### Biaxial strain in the (0001) plane required for a target density in CoRh7Ru6 (P3m1)

This entry documents a search for the biaxial strain in the (0001) plane at which CoRh7Ru6 (P3m1) attains a density of 12.317 g/cm³ (tolerance 0.030 g/cm³), using PBE in VASP. The search is restricted to the computed settings, namely -2, -1, 0, +1 and +2 %.

The run at 0 %, the first of the series, gives 11.967 g/cm³. As stretching a crystal usually lowers its density, and the value obtained so far was too low, the search continued with -1 %. The result was 12.135 g/cm³. A linear estimate from the last two results places the target near -2.1 %. The closest setting, -2 %, gives 12.306 g/cm³. This is within the tolerance, and the search ends here.